Among 8 crystals that contain lutetium, we look for one with a band gap of 2.7 eV within 0.2 eV, calculating candidates one at a time with LDA in VASP 6.6.1. Earlier calculations give the following values of mean nearest-neighbour distance for the candidates.

| candidate | structure | mean nearest-neighbour distance (Å) |
|---|---|---|
| Lu4PdGe8 | Pmm2 | 2.6514 |
| LuY2ScTa4O16 | C2 | 1.9519 |
| LuTaSi2O8 | I-4m2 | 1.7068 |
| LuPtBi | half-Heusler | 2.8281 |
| LuScAl2O6 | P-3m1 | 1.9026 |
| LaLuMgO4 | I4mm | 2.0304 |
| Lu2ScGaSe6 | P-6m2 | 2.5961 |
| Lu2AlGaO6 | P-6m2 | 1.9407 |

Previous results for crystals that contain lutetium link a larger mean nearest-neighbour distance mostly to a smaller band gap, and the choice is based on this.

For the first candidate, LuScAl2O6, the band gap is 4.1 eV.

The value exceeds the target, so LaLuMgO4, with a larger mean nearest-neighbour distance of 2.0304 Å, comes next and gives 2.8 eV.

This result is within tolerance of the target, so this is the crystal sought.